To find the biaxial strain in the (0001) plane at which MnSiSb2 (P3m1) had a mean nearest-neighbour distance of 2.567 Å, within 0.001 Å, a series of LDA calculations was run in VASP. The calculations were restricted to the settings -1.5, 0, +1.5 and +3 %, and no other values were accessible.

A first run was made at 0 % and gave 2.557 Å.

At this stage the result was too low. It is known that stretching a crystal usually moves its atoms apart, so the search moved to +1.5 %. There the value was 2.562 Å.

Drawing a straight line through the last two results placed the target near +3.0 %. The closest setting available was +3 %, and it gave 2.566 Å.

This was within the tolerance, and the search ended there.